We want the volume per atom of CuAgAuSn (P3m1) to come to 18.868 Å³, give or take 0.030 Å³, by changing the biaxial strain in the (0001) plane. Each run is a calculation with PET-OMAD-S in UPET. Only the following settings are available for runs: -3, -2, -1 and 0 %.

Starting at -2 %, we find 18.683 Å³.

At this stage the value is too low. Physics helps with the next step: stretching a crystal usually gives it more volume. We therefore choose -1 %, which gives 18.856 Å³.

That is within the tolerance, and the search is complete.